Find, with PBE in GPAW, the biaxial strain in the (001) plane that gives Si5Ge (I-4m2) a mean nearest-neighbour distance of 2.3822 Å within 0.0010 Å. The search is restricted to the settings -2.25, -1.5, -0.75 and 0 %.

First, at -0.75 %, the result is 2.3751 Å. So far the value is too low, and stretching a crystal usually moves its atoms apart. This points to 0 %, giving 2.3827 Å. This lies within the tolerance. Done after two runs. Between the runs, an interpolation puts exactly 2.3822 Å at about -0.049 %.